For MgZn5O6 (P3m1), I searched for the biaxial strain in the (0001) plane that sets its density to 5.070 g/cm³, within 0.007 g/cm³, using PET-OMat-S+D3(BJ) in UPET. Only the following settings could be computed: -1, 0, +1 and +2 %.

At +2 %, the result is 5.023 g/cm³. So far the value was too low. It is well established that stretching a crystal usually lowers its density, so the next setting to try was +1 %, and it gave 5.066 g/cm³. That is close enough to the target of 5.070 g/cm³, so the search ends after two runs.